## Selecting from crystals that contain gallium by band gap

The search covers 10 crystals that contain gallium, and ends when a candidate with a band gap of 0.29 eV, within 0.04 eV, is found. Each PBEsol calculation is done in Quantum ESPRESSO 7.5. For reference, the table below lists the mean nearest-neighbour distance of every candidate from previous calculations.

```
candidate	mean nearest-neighbour distance (Å)
Ga2In4As5P (C2)	2.520
Al2GaInSbAsP2 (Cm)	2.460
GaNi3Ag3Bi (Pmm2)	2.563
GaSbP2 (R3m)	2.419
AlGaIn2N4 (Pc)	1.974
Sc5GaN6 (P-6m2)	2.108
GaInAsP (I2_12_12_1)	2.443
TaGaP (P-62m)	2.583
GaInN2 (C2/m)	2.170
AlGa2N3 (Immm)	2.067
```

The choice is guided by earlier results for crystals that contain gallium: in these, the band gap is mostly smaller where the mean nearest-neighbour distance is larger. Sc5GaN6 is tried first and gives 0.93 eV. The value is above the target. The next candidate has a larger mean nearest-neighbour distance: GaSbP2, at 2.419 Å, which gives 0.00 eV. This is too low, so a crystal with a smaller mean nearest-neighbour distance is tried next: GaInN2, whose mean nearest-neighbour distance is 2.170 Å. It gives 0.27 eV. This is the crystal that matches 0.29 eV, so the search finishes here.